Selecting from crystals that contain oxygen by band gap

The question is which of 13 crystals that contain oxygen reaches a band gap of 1.63 eV, with a tolerance of 0.20 eV. Candidates are calculated individually with PBEsol+D3(BJ) in GPAW 26.7.0. The calculations use geometries relaxed earlier with PBE.

The following table gives the known mean atomic mass of each candidate.

```
candidate,structure,mean atomic mass (u)
MgZnO2,R-3m,30
NaHO,Cmcm,13
NaLaSn2O6,Fm-3m,50
MgZnCd2O4,Pm,47
SiGeSn2O8,Pm,39
NaGaSi2O6,C2/c,24
In2CO,R-3m,64
MgZnO2,Pmn2_1,30
Cs6Cl4O,R-3c,87
In2CO,Fd-3m,64
MgZnAl4O8,F-43m,23
AlInAg2O4,P1,53
MgZnGeO4,Imma,32
```

The candidates are crystals that contain oxygen. For such crystals that contain oxygen, earlier results link a higher mean atomic mass with a smaller band gap in most cases. The choice relies on this link. The first candidate is AlInAg2O4, with a band gap of 0.70 eV. Since the value is below the target, a crystal with a lower mean atomic mass is chosen next. This is MgZnGeO4 (32 u), which gives 1.79 eV. This is within the tolerance. The search ends after two runs with this crystal.